I looked for the shear strain between [001] and [010] at which SiGe3 (Cm) has a mean nearest-neighbour distance of 2.448 Å, allowing 0.001 Å either way, using GFN1-xTB in tblite 0.8.0. As it stands, we can compute results at 0, +2.25, +4.5 and +6.75 % and at no other settings.

The calculation at +4.5 %, the first of the series, gave 2.457 Å. The result is too high, but a single run cannot indicate the direction. A second run at +2.25 % gave 2.466 Å.

A linear estimate from the last two runs places the target at about +6.7 %. I ran the nearest available setting, +6.75 %, and obtained 2.448 Å. With 2.448 Å at +6.75 %, the target of 2.448 Å is met, after three runs.

All runs referred to so far appear in the table below, in the sequence in which they were performed.

```
strain (%)	mean nearest-neighbour distance (Å)
4.5	2.457
2.25	2.466
6.75	2.448
```